**Reaching a chosen Fermi velocity in AlCuRuW (Pmmm) by adjusting the pressure**

The target is a Fermi velocity of 4.99 ×10⁵ m/s (within 0.01 ×10⁵ m/s) for AlCuRuW (Pmmm). Calculations with PBE in VASP locate the required pressure. We considered exclusively the values 0, 2.5, 5 and 7.5 GPa.

We start at 0 GPa and obtain 4.93 ×10⁵ m/s. With the first run at an extreme setting falling short of the target, the search continues only toward the remaining side. At 2.5 GPa, the value is 4.99 ×10⁵ m/s. The result agrees with the target of 4.99 ×10⁵ m/s within the tolerance, and the search is complete.